## Which strain along [001] under uniaxial stress gives BaSrHfTiO6 (Cm) the density we want

This search looks for the strain along [001] under uniaxial stress that gives BaSrHfTiO6 (Cm) a density of 6.835 g/cm³, within 0.007 g/cm³. All runs use r2SCAN in VASP 6.6.1. The available settings are -2, -1, 0, +1 and +2 %, and no others can be run.

The first run, at 0 %, gives 6.872 g/cm³.
Running +2 % next gives 6.805 g/cm³. The choice of side comes from the fact that stretching a crystal usually lowers its density, and the value before it was too high.
A linear estimate from the last two runs gives about +1.1 %. The nearest setting we can use is +1 %, and it gives 6.839 g/cm³.
With that, the result is inside the tolerance and no further runs are needed.